Sought is a crystal among 10 crystals with the cubic perovskite structure whose refractive index is 1.682 (within 0.030). Candidates are calculated one after the other with PBEsol, using Quantum ESPRESSO. Values of minimum direct gap, known for each candidate from previous calculations, are summarised in the following table.

| candidate | minimum direct gap (eV) |
|---|---|
| CsSrH3 | 2.5 |
| BaLiF3 | 6.6 |
| CsCdCl3 | 2.2 |
| CsSrBr3 | 4.4 |
| SrZrO3 | 3.6 |
| KBaF3 | 4.4 |
| LiTaO3 | 3.1 |
| RbMgF3 | 7.3 |
| CaZrO3 | 3.6 |
| KMgF3 | 7.4 |

Earlier results for crystals with the cubic perovskite structure show that those with a larger minimum direct gap mostly have a lower refractive index. This was used to guide the choice of candidates.

The search is started with SrZrO3. Its refractive index is found to be 2.151. The result is above the target. BaLiF3, whose minimum direct gap is larger (6.6 eV), is calculated next, and 1.635 is obtained. Too low a value is found, so the search moves to a smaller minimum direct gap. For CsSrBr3, with 4.4 eV, 1.699 is obtained. This crystal is therefore the one that was sought, and the search ends after three runs.